To find which of 11 crystals of three elements reaches a density of 6.652 g/cm³ within 0.100 g/cm³, the candidates are calculated one after another with CP2K at the LDA level. For all candidates the mean atomic mass is available in advance, as the following table shows.

```
candidate,mean atomic mass (u)
Ti3NiSi4 (Pmc2_1),39.33
Mo2AsP (P-6m2),74.45
Cs3VO4 (I-42m),64.21
GaIn2As3 (Imm2),87.35
Zr2Al3C4 (P6_3/mmc),34.60
GeSnTe2 (P4/mmm),111.63
MgZn5Te6 (P-31m),93.07
KSbO3 (R-3),41.77
Zr3Si3P8 (P-6),43.27
NaScO2 (R-3m),24.99
ZnCdSe2 (P3m1),83.93
```

Among crystals of three elements, earlier results indicate that a higher mean atomic mass mostly goes together with a higher density, which served as a guide in selecting the next candidate.

The search starts with Zr2Al3C4, for which the calculation gives 5.005 g/cm³. As the result falls short of the target, the search turns to a crystal with a higher mean atomic mass, namely Cs3VO4 (64.21 u), and obtains 4.469 g/cm³. That Cs3VO4 moves the result away from the target shows the limits of the rule of thumb, since the mean atomic mass is not all that counts. Because the last value is too low, GeSnTe2 is chosen next for its higher mean atomic mass of 111.63 u, yielding 6.606 g/cm³. As this result meets the target within the tolerance, this crystal is the one being looked for, and the search was complete after three runs.